We sought the share of Sn replaced by Si at which the lattice parameter a of SnO2 (rutile) reaches 4.50 Å to within 0.03 Å, using PBEsol calculations in GPAW. Runs are available at 0, 25, 50, 75 and 100 % and at no other settings.

An initial calculation at 0 % returned 4.76 Å. An extreme setting was used for the first run, and its value exceeded the target. The remaining candidates therefore all lay to one side of it. Moving to 25 % gave 4.64 Å. A linear estimate based on the last two runs places the target near 54 %. We therefore calculated at 50 %, the closest available setting, and obtained 4.51 Å. With this value inside the tolerance, the search was concluded.